Which of 8 crystals of space group Pc has a minimum direct gap of 1.971 eV, within 0.060 eV? I calculate the minimum direct gap one candidate at a time with PBE in VASP 6.6.1. Below, I list the known mean atomic mass of every candidate.

\begin{tabular}{lr}
\hline
candidate & mean atomic mass (u) \\
\hline
ZrSnS4 & 56.4 \\
TaSbP4O10 & 36.7 \\
CsRbBr8 & 85.8 \\
ZrTiO4 & 33.8 \\
NaLiAl2O4 & 18.5 \\
Mg2SiSnN4 & 31.4 \\
TaBiP4O10 & 42.1 \\
TaAsP4O10 & 33.7 \\
\hline
\end{tabular}

For crystals of space group Pc, earlier results show mean atomic mass and minimum direct gap mostly moving in opposite directions: a higher mean atomic mass usually means a smaller minimum direct gap. I pick candidates accordingly.

1. Starting with ZrSnS4, I obtain 0.735 eV.
2. Below the target, so the next candidate should have a lower mean atomic mass. TaAsP4O10, at 33.7 u, gives 1.978 eV.

That puts it within the tolerance of the target, so this is the crystal sought, found after two runs.